At what pressure does KNaO (half-Heusler) reach a volume per atom of 16.86 Å³, within 0.20 Å³? I addressed this with a series of PBE calculations in GPAW. Calculations can be carried out only at the following settings: 0, 5, 10, 15 and 20 GPa.

The initial calculation at 0 GPa resulted in 18.91 Å³. Given that pressure lowers the volume per atom, and that the value so far was too high, the appropriate next setting was 5 GPa. At this setting I found 16.85 Å³. This lies within the tolerance around the target of 16.86 Å³, so I ended the search after two runs. If I interpolate between the runs, I obtain about 4.98 GPa as the setting giving exactly 16.86 Å³.